**Identification of a crystal with a specified band gap among crystals that contain zinc**

HSE06 calculations in VASP are used to identify, among 11 crystals that contain zinc, a crystal whose band gap equals 2.6 eV within 0.1 eV. One candidate is calculated at a time. The crystal structures were not relaxed in these calculations but taken from a prior relaxation with LDA. The table below lists the previously known mean atomic mass of each candidate.

| candidate | structure | mean atomic mass (u) |
|---|---|---|
| Mg2Zn3CdSe6 | P31m | 69.25 |
| ZnCd3Te2Se2 | Cmm2 | 101.97 |
| ZnCdSe2 | P3m1 | 83.93 |
| Zn2SiGeN4 | Pc | 35.94 |
| ZnCdSe2 | P-4m2 | 83.93 |
| Zn5CdO6 | P3m1 | 44.61 |
| ZnSiN2 | Pna2_1 | 30.37 |
| MgZnCdTe3 | Imm2 | 97.48 |
| ZnS | wurtzite | 48.72 |
| Ca2ZnWO6 | P2_1/c | 42.54 |
| ZnSe | zinc blende | 72.18 |

The choice of candidates is guided by earlier results for crystals that contain zinc, in which those with a higher mean atomic mass mostly show a smaller band gap.

A value of 3.7 eV is obtained for ZnS, the first candidate.

The result lies above the target, and the next candidate is therefore ZnSe, whose mean atomic mass is higher at 72.18 u. A value of 2.7 eV is obtained.

This crystal is therefore the one sought, and the search was ended after two runs.